The question here is which share of Ge replaced by Si brings the mean nearest-neighbour distance of GeSn (I-4m2) to 2.5892 Å within 0.0030 Å, and we address it with GFN1-xTB in tblite. Because the runs could be performed only at 0, 33.3, 66.7 and 100 %, the search for the wanted value is restricted to these settings.

Starting at 100 %, the calculation returns 2.5504 Å. With the first run at a limit of the range and its value too low, the search could move in one direction only. It turned next to 66.7 %, and the result was 2.5806 Å. Since the last change was in the right direction but too small, we go further to 0 % and obtain 2.6089 Å. Drawing a straight line through the last two results places the target near 46 %. The run at 33.3 %, the nearest possible setting, gives 2.5893 Å. This meets the target of 2.5892 Å within the tolerance, and the search stops.